Exercise: at which pressure does the density of GaBAsN (P3m1) reach 5.065 g/cm³, within 0.009 g/cm³? We answer this with calculations using rev-vdW-DF2 in VASP. Only the following settings can be computed: 0, 0.5, 1 and 1.5 GPa.

The first run is at 0 GPa. It gives 4.946 g/cm³. We have a value that is too low. It is known that pressure raises the density. This points to 1 GPa as the next setting. That run gives 5.069 g/cm³. This value is close enough to the target of 5.065 g/cm³. The search stops here.